We search 10 crystals that contain lithium for a volume per atom of 16.43 Å³ within 0.30 Å³, computing one candidate at a time with CHGNet 0.3.0 in the chgnet package. The table below lists the mean atomic mass of every candidate, which is already known.

```
candidate,mean atomic mass (u)
Li4HN (I4_1/a),7.1
Li2MgMn3O8 (R-3m),23.6
LiNO3 (R-3c),13.8
Li2PdO2 (Immm),30.5
LiGaO2 (I4_1/amd),27.2
LiAg (CsCl type),57.4
LiMnAsO4 (Pnma),28.7
Li2SnO2 (P-3m1),32.9
LiInSe2 (Pna2_1),69.9
Li2TiWO6 (Pmm2),34.2
```

The choice follows a trend from earlier results for crystals that contain lithium. Where the mean atomic mass is higher, the volume per atom is mostly larger as well.

1. For LiGaO2, the first candidate, you obtain 9.14 Å³.
2. To raise the value, you take LiAg, with a higher mean atomic mass (57.4 u), and obtain 16.34 Å³.

That matches the target of 16.43 Å³, and the search ends after two runs.